The longitudinal speed of sound of crystals of space group R3 and the search for a prescribed value

One of 10 crystals of space group R3 with a longitudinal speed of sound of 6.25 km/s, within a tolerance of 0.10 km/s, is sought. The candidates are calculated in turn with SevenNet-l3i5, using SevenNet.

From earlier calculations, the mean nearest-neighbour distance is known for each of the candidates. The table below gives these values.

```
candidate,mean nearest-neighbour distance (Å)
ScAl3Ga4O12,1.92
Ru4SiGe3,2.43
HfTiMn2O6,2.00
Sc2AlInO6,2.00
Y3TiO6,2.15
Ta3Nb3AlPt,2.67
GeSb2O6,1.99
Mg2GeSnO6,1.98
LaLuYScO6,2.19
Mg3Al2S6,2.31
```

For crystals of space group R3, a larger mean nearest-neighbour distance has mostly been found to go with a lower longitudinal speed of sound in earlier results, and the choice of the next candidate is guided accordingly.

The calculation is first performed for Mg2GeSnO6, yielding a longitudinal speed of sound of 7.48 km/s. Since the value exceeds the target, a candidate with a larger mean nearest-neighbour distance is chosen, namely LaLuYScO6 (2.19 Å). The calculation yields 5.79 km/s. A straight line through the last two results places the target at a mean nearest-neighbour distance of about 2.13 Å. Of the candidates left, Y3TiO6 comes nearest, with 2.15 Å, and it gives 6.30 km/s. The result lies within the tolerance of the target, so this is the crystal that was looked for, and the search is concluded after three runs.